Finding the share of As replaced by P that gives AlInAs2 (P-4m2) a target band gap

Here the goal is a band gap of 1.78 eV for AlInAs2 (P-4m2), to within 0.05 eV, by adjusting the share of As replaced by P. I did the calculations with vdW-DF2 in SIESTA. For the structures I used PBEsol relaxations done in advance, with a different method from the one used here. I can only run the calculations at 0, 25, 50, 75 and 100 %, so the answer has to come from one of those settings.

I started at 75 % and got 1.60 eV. This is below the target, but one run isn't enough to know where to go, so the second run was at 25 %, giving 1.02 eV. From a linear estimate on the last two runs, the target should be at about 91 %. I went with 100 %, the nearest option, and it gives 1.78 eV. That is within the tolerance, so I stopped there.